### Target effective hole mass in crystals that contain indium

Among 10 crystals that contain indium, the target is an effective hole mass of 0.380 mₑ to within 0.080 mₑ. Calculations use PBE in VASP and treat one candidate at a time.

The candidates and their band gaps, as obtained in earlier calculations, are as follows.

| candidate | band gap (eV) |
|---|---|
| Al2GaInAs2P2 (P3m1) | 0.739 |
| ScInPN (P3m1) | 0.789 |
| CrInH2O4 (Pm) | 1.373 |
| AlIn2N3 (I-4m2) | 0.412 |
| Al5InAsP5 (R3) | 1.864 |
| TaInO4 (P2/c) | 3.499 |
| Al3InSb4 (Amm2) | 0.676 |
| ZrIn2SnO6 (R32) | 1.261 |
| Sc5InN6 (R32) | 1.156 |
| Li2GaInO4 (P-6m2) | 2.010 |

Earlier results for crystals that contain indium show that those with a larger band gap mostly have a larger effective hole mass. This guides the choice of candidates.

For Al2GaInAs2P2, the first candidate, the effective hole mass comes out at 0.278 mₑ. To bring the value up, ScInPN is chosen for its larger band gap of 0.789 eV. It yields 0.325 mₑ. This is the crystal the search was looking for.